Target: a surface energy of 2.03 J/m², within 0.10 J/m², among 13 films with (11-20) faces. Candidates are computed one by one using PBE in the unnamed code. Each candidate's mean nearest-neighbour distance, from earlier calculations:

<table>
<tr><th>candidate</th><th>crystal structure</th><th>film</th><th>mean nearest-neighbour distance (Å)</th></tr>
<tr><td>Hf3NbC4(11-20)</td><td>R-3m</td><td>8.1 Å</td><td>2.2055</td></tr>
<tr><td>Si2GeC(11-20)</td><td>R3m</td><td>3.4 Å</td><td>1.9384</td></tr>
<tr><td>MgZn4S5(11-20)</td><td>R3m</td><td>5.8 Å</td><td>2.3060</td></tr>
<tr><td>AlN(11-20)</td><td>P6_3/mmc</td><td>9.9 Å</td><td>1.8939</td></tr>
<tr><td>Pb4SeS3(11-20)</td><td>R-3m</td><td>4.3 Å</td><td>2.7458</td></tr>
<tr><td>TaNbCN(11-20)</td><td>R3m</td><td>7.9 Å</td><td>2.0963</td></tr>
<tr><td>NbMoN2(11-20)</td><td>P3m1</td><td>5.8 Å</td><td>2.0730</td></tr>
<tr><td>In4P3N(11-20)</td><td>R3m</td><td>4.1 Å</td><td>2.3516</td></tr>
<tr><td>Ga2SbAs(11-20)</td><td>R3m</td><td>6.4 Å</td><td>2.5322</td></tr>
<tr><td>Y3In2N5(11-20)</td><td>R-3m</td><td>3.4 Å</td><td>2.1535</td></tr>
<tr><td>BaSi2(11-20)</td><td>CdI2 type</td><td>8.2 Å</td><td>2.7616</td></tr>
<tr><td>HfNbCN(11-20)</td><td>R3m</td><td>8.0 Å</td><td>2.1262</td></tr>
<tr><td>NaCuCl2(11-20)</td><td>P3m1</td><td>8.1 Å</td><td>2.3605</td></tr>
</table>

Earlier results show that, for films with (11-20) faces, the surface energy is mostly lower when the mean nearest-neighbour distance is larger. This guides which candidate comes next.

Starting with Pb4SeS3(11-20), the surface energy comes out as 0.17 J/m². Below the target, hence In4P3N(11-20) next, whose mean nearest-neighbour distance of 2.3516 Å is smaller. Result: 0.38 J/m². Since the value is too low, we pick Si2GeC(11-20) with its smaller mean nearest-neighbour distance (1.9384 Å) and obtain 0.43 J/m². Too low. Next is AlN(11-20), with the smaller mean nearest-neighbour distance of 1.8939 Å, giving 1.99 J/m². The result is within tolerance, so this is the crystal sought, and the search ends after four runs.